Calculations with PBE+U in VASP were used to establish the pressure at which BaSrHfTiO6 (F-43m) attained a minimum direct gap of 2.973 eV, with a tolerance of 0.010 eV. All crystal structures had been relaxed with PBEsol before these calculations. The grid of settings comprised 0, 5, 10, 15 and 20 GPa only.

The initial setting was 0 GPa, giving 2.907 eV. The starting run was made at the end of the available range, and its value was too low. Only settings on one side were left, and 10 GPa was tried next. It gave 3.035 eV. According to a linear estimate based on the last two runs, the target lay at about 5.2 GPa. The next run was therefore made at 5 GPa, giving 2.975 eV. This lay close enough to the target of 2.973 eV, and the search stopped after three runs.